Finding the biaxial strain in the (10-10) plane that gives TaN (P-62m) a target density

The goal is a density of 14.27 g/cm³, within 0.03 g/cm³, for TaN (P-62m), and the setting we vary is the biaxial strain in the (10-10) plane. All runs use PET-OMat-S in UPET. Because runs can only be done at -1.5, -0.75, 0, +0.75 and +1.5 %, the question has to be settled at one of these settings.

Starting from 0 %, the result is 14.01 g/cm³. Our current value is too low. Physics points the way here: stretching a crystal usually lowers its density. Following that, we moved to -0.75 % and obtained 14.14 g/cm³. The linear estimate from the last two runs is about -1.50 %. The closest setting we can use is -1.5 %, which yields 14.27 g/cm³. The result is within the tolerance, which completes the search after three runs.